Here the search runs over 10 crystals of space group P-3m1, seeking a density of 13.1 g/cm³ within 0.3 g/cm³. We compute one candidate at a time, with PBE in VASP.

The table below gives the known mean atomic mass of each candidate.

```
candidate  mean atomic mass (u)
RbBr                       82.7
Ca2CdN2                    44.1
NbWS4                      67.5
AlRu4                      86.3
LaNb2F3                    63.6
LaNb2N2                    70.5
Y3NbO2                     65.3
NbPdSe4                    85.9
Hf7N                      157.9
Hf2TiN3                    74.5
```

In earlier results for crystals of space group P-3m1, candidates with a higher mean atomic mass have mostly had a higher density, which points the search in a useful direction.

1. Our first choice is RbBr. Its density is 3.2 g/cm³.
2. Since this falls short, we choose a candidate with a higher mean atomic mass, namely Hf7N (157.9 u). Its result is 13.1 g/cm³.

Since the result lies within the tolerance, this is the crystal sought and no further candidates need checking.